### A crystal with the wanted maximum zone-centre phonon frequency without LO shift among crystals that contain nickel

This entry follows a search through 9 crystals that contain nickel for a maximum zone-centre phonon frequency without LO shift of 196.1 cm⁻¹, within 6.0 cm⁻¹. Each candidate is calculated in turn with PBE, using the unnamed plane-wave code.

The mean atomic mass is already known for every candidate and is listed below.

\begin{tabular}{lr}
\hline
candidate & mean atomic mass (u) \\
\hline
NiRu5 (Pmn2\_1) & 94 \\
NiAgO2 (P6\_3/mmc) & 50 \\
Ni2AuSn (P4/mmm) & 108 \\
Fe3CoNi8 (P2/m) & 58 \\
Mn2Ni (I4/mmm) & 56 \\
Ni3Se2S (Cmcm) & 61 \\
MnCoNi6 (P4/mmm) & 58 \\
NiPbC (half-Heusler) & 93 \\
La2NiS4 (I4/mmm) & 66 \\
\hline
\end{tabular}

The choice is guided by earlier results for crystals that contain nickel, where the maximum zone-centre phonon frequency without LO shift is mostly lower when the mean atomic mass is higher.

The first candidate is Mn2Ni, with a maximum zone-centre phonon frequency without LO shift of 287.6 cm⁻¹. The result is above the target, so the next candidate should have a higher mean atomic mass. La2NiS4, with 66 u, comes out at 273.6 cm⁻¹. That is too high, so next comes a crystal with a higher mean atomic mass: NiPbC, at 93 u. It gives 196.9 cm⁻¹. So this is the crystal we were looking for.